# Matching a prescribed minimum direct gap within a set of crystals that contain carbon

We seek, among 12 crystals that contain carbon, a crystal whose minimum direct gap equals 0.90 eV to within 0.08 eV. Each candidate is computed in turn with WC in FLEUR. Geometry relaxation had been carried out with PBE before these calculations. Known values of mean atomic mass for all candidates are given in the following table.

| candidate | mean atomic mass (u) |
|---|---|
| SnC (P6_3mc) | 65 |
| HfSiC2 (P6_3mc) | 58 |
| Si5SnC6 (P31m) | 28 |
| Si2PbC3 (Imm2) | 50 |
| Si2PbC3 (P3m1) | 50 |
| SiPbC2 (P3m1) | 65 |
| ScZnInC2 (P-4m2) | 50 |
| VTlC2 (R3m) | 70 |
| HfSi3C4 (P3m1) | 39 |
| Si5SnC6 (P3m1) | 28 |
| TiC (zinc blende) | 30 |
| Si3CO8 (Cmmm) | 19 |

Earlier results for crystals that contain carbon indicate that those with a higher mean atomic mass mostly have a smaller minimum direct gap, which is used to guide the search. Starting with Si3CO8 yields 1.96 eV. Next is HfSi3C4, whose mean atomic mass of 39 u is higher. Its result is 0.88 eV. With this, the crystal sought is found after two runs.